This search covers 13 crystals of space group I-4m2 and targets a band gap of 1.4 eV within 0.1 eV. The band gap is calculated for each candidate in turn, with r2SCAN in VASP 6.6.1. For each candidate, the mean nearest-neighbour distance is already known from earlier calculations:

```
candidate    mean nearest-neighbour distance (Å)
KLiHgTe2                                    3.06
ScGeBiTe4                                   2.94
LaNbGe2O8                                   1.84
ZrSi2C3                                     1.96
Al2GaIn2N5                                  1.99
GeSb2S4                                     2.71
TlAgS2                                      2.62
Al2CuAsSe2                                  2.42
Zr2TiMoN4                                   2.18
KGaF4                                       1.95
AlGa2In2Sb5                                 2.71
AlB2Sb3                                     2.38
Ga4InP5                                     2.38
```

Since earlier results for crystals of space group I-4m2 mostly pair a larger mean nearest-neighbour distance with a smaller band gap, we choose candidates accordingly.

The first result, for Al2CuAsSe2, is 1.2 eV. Since the value falls short, we try AlB2Sb3, whose mean nearest-neighbour distance is smaller at 2.38 Å. It gives 0.4 eV. The result for AlB2Sb3 breaks the rule of thumb, a reminder that the mean nearest-neighbour distance is not the only factor. The search continues. Since the value falls short, we try Zr2TiMoN4, whose mean nearest-neighbour distance is smaller at 2.18 Å. It gives 0.0 eV. For Zr2TiMoN4, the value went the wrong way despite its mean nearest-neighbour distance, which shows that other factors matter too. The search goes on. Since the value falls short, we try LaNbGe2O8, whose mean nearest-neighbour distance is smaller at 1.84 Å. It gives 2.8 eV. A straight line through the last two results puts the target at a mean nearest-neighbour distance of about 2.01 Å. The closest remaining candidate is Al2GaIn2N5 (1.99 Å), which gives 1.4 eV. That matches the target of 1.4 eV, so this is the crystal sought.